## Volume per atom of KAgBr2 (P-3m1) as a function of pressure: locating a target value

For KAgBr2 (P-3m1), the pressure is sought at which the volume per atom equals 30.4 Å³ within 0.2 Å³. The search uses PET-OMat-S as implemented in UPET. The available runs are restricted to 0, 1, 2 and 3 GPa.

At 2 GPa, the starting point, the result is 28.3 Å³. It is known that pressure lowers the volume per atom. With the present value too low, the search therefore moves to 0 GPa, which returns 30.5 Å³. This is within tolerance of the target, so the search ends here. If the runs are interpolated, 30.4 Å³ itself would be reached at about 0.09 GPa.